# Selection from crystals that contain sodium on the basis of band gap

We require a crystal, from 8 crystals that contain sodium, whose band gap is 7.9 eV (tolerance 0.2 eV). Each candidate is calculated in turn with GPAW at the HSE06@PBE level. Structural relaxation was carried out separately, with PBE, prior to these calculations. The candidates and their known mean atomic masses are listed below.

```
candidate  structure  mean atomic mass (u)
NaBiO2        P2_1/m                  66.0
RbNa3F4         Cmmm                  28.8
NaLaSn2O6     P4/mmm                  49.5
KNaHI           P4mm                  47.5
NaLi3C2O6       C2/m                  13.7
NaF        CsCl type                  21.0
Na2SeO         P-6m2                  35.2
NaAgCl2         R-3m                  50.4
```

Among crystals that contain sodium, a higher mean atomic mass has generally gone with a smaller band gap in earlier results, and the search is steered accordingly. The first candidate is Na2SeO, with a band gap of 1.3 eV. Next comes NaF, chosen for its lower mean atomic mass of 21.0 u because the last result was too low, and it yields 7.8 eV. This crystal fits the target, and the search stops here.